# Screening crystals that contain bismuth for a target elastic constant C13

We are looking for a crystal among 10 crystals that contain bismuth whose elastic constant C13 is 49.64 GPa, to within 4.00 GPa. Each candidate is calculated with MACE-MPA-0 in MACE, one after the other.

Previous calculations supply the mean nearest-neighbour distance of each candidate. They are summarised in the following table.

```
candidate           mean nearest-neighbour distance (Å)
NiSnBi2O6 (R3)                                    2.120
TiAlBi2O6 (P4/mmm)                                2.067
YAlGaBiO6 (R3)                                    2.022
TiRu2BiO6 (R3)                                    2.040
Bi2SO2 (I4/mmm)                                   2.500
NiBi4 (P4/nbm)                                    2.877
CaBi2O6 (P4_2/mnm)                                2.177
Na2Mn2BiAs (P4mm)                                 2.799
TiFe2BiO6 (R3)                                    2.009
Ce2AlBiO6 (P4/mmm)                                2.128
```

A useful guide comes from earlier results for crystals that contain bismuth: where the mean nearest-neighbour distance is larger, the elastic constant C13 is mostly lower.

The search begins with CaBi2O6, with an elastic constant C13 of 69.65 GPa. Since the value is too high, we picked Bi2SO2, which has a larger mean nearest-neighbour distance of 2.500 Å. The result is 48.79 GPa. That matches the target of 49.64 GPa within the tolerance, and the search ends after two runs.